What biaxial strain in the (0001) plane gives CdGeP2 (R3m) the mean nearest-neighbour distance we want?

The question here is which biaxial strain in the (0001) plane brings the mean nearest-neighbour distance of CdGeP2 (R3m) to 2.392 Å, within 0.002 Å. We answer it with PBEsol calculations in GPAW 26.7.0. The choice is limited to the settings that can actually be calculated, namely -3, -1.5, 0, +1.5 and +3 %.

The first run, at 0 %, gives 2.366 Å. Physics gives a clear hint here, since stretching a crystal usually moves its atoms apart. As the value so far is too low, the next step is +3 %, which yields 2.392 Å. That is close enough, and the search ends.